Identifying a crystal with a given volume per atom among crystals of 5 elements

Using PET-OMAD-S in UPET 0.3.1, we calculated the volume per atom for one candidate at a time in order to find which of 12 crystals of 5 elements reaches 14.83 Å³ within 0.40 Å³.

The mean atomic mass of every candidate is known in advance and is given in the following table.

```
candidate      structure  mean atomic mass (u)
ZrHfTi3W3Si8        Pmm2                  74.3
Zr2Hf2Si4SeS3       I4mm                  68.9
YScGa2SbN5          Imm2                  46.5
Li2YSbTe2Se2        P2/m                  79.7
Sc2Al2Ga2InN7       Imm2                  35.4
ZnHg3Te2SeS           Cm                 129.2
Al2Ga4As3P2N          C2                  52.8
NaSrLiGeS4           I-4                  39.8
Ca3Ga3GeSn2H3         R3                  53.5
Zn2Cd2HgSeS4          Cm                  76.3
CdCu2SnTeSe3        Amm2                  90.3
Zn2Hg2P2BrCl        P3m1                  88.7
```

Earlier data for crystals of 5 elements suggest that the mean atomic mass and the volume per atom vary together: where the mean atomic mass is higher, the volume per atom is mostly larger as well. The choice of candidates followed this pattern. For the first candidate, Li2YSbTe2Se2, the calculation gave 25.17 Å³. With the result above the target, the search moved to Sc2Al2Ga2InN7, whose mean atomic mass is lower at 35.4 u, and obtained 10.16 Å³. A straight line through the last two results places the target at a mean atomic mass of about 49.2 u. Of the remaining candidates, YScGa2SbN5 (46.5 u) comes closest, and it gave 14.34 Å³. Linear estimation from the two most recent results points to a mean atomic mass of about 47.8 u. Among the remaining crystals, Al2Ga4As3P2N, with 52.8 u, is closest and gave 19.39 Å³. On the basis of the results obtained so far and the rule that guided the search, the sought crystal should have a mean atomic mass between 46.5 u and 52.8 u. None of the untried candidates falls within this range. The closest value found was that of YScGa2SbN5, at 14.34 Å³.